Which of these 11 crystals that contain silicon has a band gap of 0.911 eV, within 0.100 eV? I calculated the band gap with RPBE in Quantum ESPRESSO, one candidate at a time. Structure relaxation was done earlier with PBEsol, and I kept those structures here.

The table below lists the mean atomic mass of each candidate, which was already known.

```json
[
  {"candidate": "HfSiGeSnO8 (I-4)", "mean atomic mass (u)": 43.8},
  {"candidate": "Ni3Si (Cu3Au type)", "mean atomic mass (u)": 51.0},
  {"candidate": "Ni6Si2B (P-62m)", "mean atomic mass (u)": 46.6},
  {"candidate": "Si3PbC4 (Pmm2)", "mean atomic mass (u)": 42.4},
  {"candidate": "BaSi2 (I4_1/amd)", "mean atomic mass (u)": 64.5},
  {"candidate": "Ti5Pt5Si2Ge3 (R3m)", "mean atomic mass (u)": 99.3},
  {"candidate": "Hf2SiGeO8 (I-4)", "mean atomic mass (u)": 48.8},
  {"candidate": "RuSi (P2_13)", "mean atomic mass (u)": 64.6},
  {"candidate": "Si3Ge3N8 (Pm)", "mean atomic mass (u)": 29.6},
  {"candidate": "Pt2SiGe (Pmc2_1)", "mean atomic mass (u)": 122.7},
  {"candidate": "Fe6SiGe2Sn3 (P3m1)", "mean atomic mass (u)": 72.0}
]
```

The choice follows a trend seen earlier among crystals that contain silicon, where a higher mean atomic mass mostly goes with a smaller band gap. I started with Pt2SiGe, which gives 0.000 eV. That is too low, so next is a crystal with a lower mean atomic mass: Ti5Pt5Si2Ge3, with 99.3 u. It gives 0.894 eV. That is close enough to 0.911 eV, so the search ends with this crystal.